Biaxial strain in the (001) plane and the in-plane stress of TiAl (P4/mmm)

The aim of this series of runs is to find the biaxial strain in the (001) plane at which the in-plane stress of TiAl (P4/mmm) reaches 2.21 GPa, within 0.20 GPa. Each run is a PET-OMAD-S calculation in UPET. Calculations in this data set can be run only at -3, -1.5, +1.5 and +3 %, and no intermediate settings are available.

The search begins at +1.5 %, where the result is 1.80 GPa.

The value so far was too low, and since more stretching needs more tensile stress, the search moved to +3 %, which gave 2.83 GPa. No setting met the tolerance. +1.5 % and +3 % are neighbouring settings whose results lie on either side of the target of 2.21 GPa, but neither comes close enough. The closer of the two is +1.5 %, with 1.80 GPa, and a straight line between the two results reaches the target at about +2.1 %.